# Searching crystals with the half-Heusler structure for a given elastic constant C44

The task is to find, among 9 crystals with the half-Heusler structure, one whose elastic constant C44 is 12.90 GPa to within 2.00 GPa. Each candidate is calculated separately with PET-OMat-S in UPET.

We begin from earlier calculations, which give the following formation energy for the candidates.

```
candidate	formation energy (eV/atom)
VRuSi	-0.2580
InAgAu	-0.1046
LiMgSb	-0.3806
TiNiGe	-0.6714
HfNiPb	-0.3070
AlCuAg	0.1002
LiHgAs	-0.3071
TaFeSb	-0.2762
TiGaAu	-0.4105
```

For crystals with the half-Heusler structure, earlier results show that formation energy and elastic constant C44 mostly move in opposite directions: a higher formation energy usually means a lower elastic constant C44. The choice follows from this.

We begin with TiGaAu. Its elastic constant C44 comes out as 67.48 GPa. The result is above the target. We therefore turn to a crystal with a higher formation energy, namely InAgAu (−0.1046 eV/atom), and obtain 1.29 GPa. Since the value is too low, we choose VRuSi, whose formation energy is lower, at −0.2580 eV/atom. Its result is 13.72 GPa. This meets the target: VRuSi gives 13.72 GPa, close enough to 12.90 GPa.